**Selecting from crystals that contain gallium by their elastic constants C33**

Which of 8 crystals that contain gallium has an elastic constant C33 of 282.47 GPa, within 8.00 GPa? To find out, the elastic constant C33 is calculated with PBEsol in the unnamed code for one candidate at a time.

Values of the formation energy, known from earlier calculations, are available for all candidates and are gathered below.

```
candidate,formation energy (eV/atom)
Mg2GaAgS4 (I-42m),-0.980
ScGaN2 (P3m1),-1.120
Mg2GaAgTe4 (I-42m),-0.510
LuGaO3 (P6_3cm),-2.795
AlGa3In2As6 (P3m1),-0.268
Hf2GaC (P6_3/mmc),-0.814
Ga3CuP2S2 (P-4m2),-0.502
Ga4In3Sb7 (R3m),-0.076
```

In the search that follows, one guide is the trend seen earlier for crystals that contain gallium: where the formation energy is higher, the elastic constant C33 is mostly lower.

A first calculation, for Ga4In3Sb7, yields an elastic constant C33 of 90.67 GPa.

The result lies below the target. The next candidate therefore has a lower formation energy, namely ScGaN2 at -1.120 eV/atom, and gives 217.11 GPa.

Being too low, the value points to a lower formation energy. Accordingly, LuGaO3 (-2.795 eV/atom) is calculated next, giving 328.04 GPa.

No further candidate remains whose formation energy lies between -2.795 eV/atom and -1.120 eV/atom, the range in which the results so far and the rule of the search locate a crystal with 282.47 GPa. The best approach to it was made by LuGaO3, at 328.04 GPa, and the search is concluded.